Objective: a density of states at the Fermi level of 0.9 states/eV per atom ± 0.1 states/eV per atom among 10 crystals of three elements. Method: optB88-vdW in SIESTA 5.4.2, one candidate per run. The volume per atom of each candidate is known from earlier calculations and is listed below.

```
candidate          volume per atom (Å³)
Mn2PBr (P3m1)                     21.61
Mn2FePd (P4/mmm)                  13.09
CuSnO2 (P4mm)                     15.41
MgInNi2 (Heusler)                 14.66
Mn2FeNi (P4/mmm)                  11.74
TiSeS (P3m1)                      21.08
Mn2AsBr (P3m1)                    22.73
Ni2PdSn (Heusler)                 14.39
Ni2AgSn (Heusler)                 14.98
Mn2FeCo (P4/mmm)                  11.34
```

For crystals of three elements, earlier results link a larger volume per atom to a mostly lower density of states at the Fermi level. The next candidate is chosen on that basis.

1. Run 1: CuSnO2, 0.5 states/eV per atom.
2. The result is too low. Mn2FeCo, with a smaller volume per atom (11.34 Å³), follows and gives 0.8 states/eV per atom.

The search ends here with this crystal. Total: two runs.